The question here is what biaxial strain in the (11-20) plane brings the volume per atom of CoPtO2 (R-3m) to 10.24 Å³, to within 0.01 Å³. Calculations with PBEsol in Quantum ESPRESSO 7.5 answer it. For this check, the available settings are -0.75, 0, +0.75 and +1.5 %, so the answer has to come from one of those.

At 0 % the result is 10.07 Å³.

The value so far is too low. Since stretching a crystal usually gives it more volume, the next run goes to +0.75 %, which gives 10.16 Å³.

The last two runs, joined by a straight line, hit the target at roughly +1.42 %. +1.5 % is the nearest setting I can use, and it gives 10.25 Å³.

This one is inside the tolerance, and the search ends with three runs.